Finding a crystal with a set density among crystals of four elements

To find the crystal among 13 crystals of four elements whose density is 6.504 g/cm³, within 0.100 g/cm³, the candidates were calculated one by one with VASP 6.6.1 at the PBE+D3(BJ) level.

The mean atomic mass of every candidate is already known and is listed in the table below.

| candidate | structure | mean atomic mass (u) |
|---|---|---|
| In2B2PN3 | P3m1 | 41 |
| HfPt2SnS8 | C2/m | 79 |
| TiMoSe2S2 | P-6m2 | 61 |
| ZnIn6GeN8 | P3m1 | 59 |
| NaNbSb2O6 | P4mm | 46 |
| TaMo3Se3S5 | Pm | 72 |
| CaMgH4O4 | C2/m | 13 |
| ZrHf2NbS8 | P-3m1 | 66 |
| VMoTeSe3 | P3m1 | 85 |
| BiSb3Te5Se | R3m | 129 |
| Al2B2PN3 | R3m | 19 |
| YTaBr7Cl | P1 | 86 |
| Al2In2Sb3As | Cmm2 | 90 |

Earlier results for crystals of four elements show that those with a higher mean atomic mass mostly also have a higher density, and this trend was used to guide the choice of candidates.

I started with NaNbSb2O6, and its density comes out as 5.249 g/cm³. Since the result is too low, I chose a crystal with a higher mean atomic mass next, namely TaMo3Se3S5 (72 u), and it gives 6.464 g/cm³. This is close enough to the target of 6.504 g/cm³, so this crystal is the one that was sought, found after two runs.